This search covers 9 crystals that contain aluminium and targets an effective hole mass of 0.46 mₑ within 0.07 mₑ. The effective hole mass is calculated for each candidate in turn, with revTPSS in VASP. We used structures previously relaxed at the r2SCAN level.

Earlier calculations give the band gap of each candidate, listed below.

| candidate | band gap (eV) |
|---|---|
| AlIn2SbP2 (I-4m2) | 0.51 |
| NbAlSiGeO8 (I-4m2) | 3.41 |
| Al7Sb2As2P3 (R3m) | 0.34 |
| Sc5AlInN7 (Cm) | 0.78 |
| Zn2AlGa3O8 (R-3m) | 2.87 |
| Al2Ga3InP6 (Cm) | 1.45 |
| AlFe2BiO6 (R3) | 0.74 |
| Al3SbAs2 (I-4m2) | 1.18 |
| Al2Ga3InAs6 (Cm) | 0.72 |

Since earlier results for crystals that contain aluminium mostly pair a larger band gap with a larger effective hole mass, we choose candidates accordingly. We start with Al3SbAs2, which gives 0.23 mₑ. The result is below the target. Next is Al2Ga3InP6, with a larger band gap of 1.45 eV, giving 0.33 mₑ. The value is too low, and Zn2AlGa3O8, having a larger band gap of 2.87 eV, is therefore examined. It gives 1.84 mₑ. No crystal matching the target of 0.46 mₑ was found. Following the search rule, the results point to a band gap between 1.45 eV and 2.87 eV, yet no untried candidate lies in that interval. The closest result was for Al2Ga3InP6, at 0.33 mₑ.